This search covers 13 crystals of space group Cmmm. The goal is a minimum direct gap of 2.6 eV, within 0.1 eV. Each candidate is calculated in turn with HSEsol in VASP 6.6.1. The crystal structures were relaxed with PBE before these calculations. The mean atomic mass is already known for each candidate. It is listed below.

\begin{tabular}{lr}
\hline
candidate & mean atomic mass (u) \\
\hline
Y2ScTaO7 & 47 \\
ZrSnO4 & 46 \\
Sc2AlInN4 & 36 \\
ScTaAl2O7 & 36 \\
ScNbN2O & 36 \\
ScSbO4 & 38 \\
Cs4HBr2F & 89 \\
TiSiO4 & 23 \\
La2ScTaO7 & 56 \\
Sc3InN4 & 38 \\
TiSnO4 & 38 \\
NaLaZr2O6 & 44 \\
HfSnO4 & 60 \\
\hline
\end{tabular}

Candidates are chosen with one trend in mind. In earlier results for crystals of space group Cmmm, those with a higher mean atomic mass mostly show a larger minimum direct gap.

The first candidate is ScTaAl2O7. Its minimum direct gap comes out as 3.6 eV. The value is too high. The next crystal, TiSiO4, has a lower mean atomic mass of 23 u. The result is 2.5 eV. This crystal meets the target. No further candidates were checked.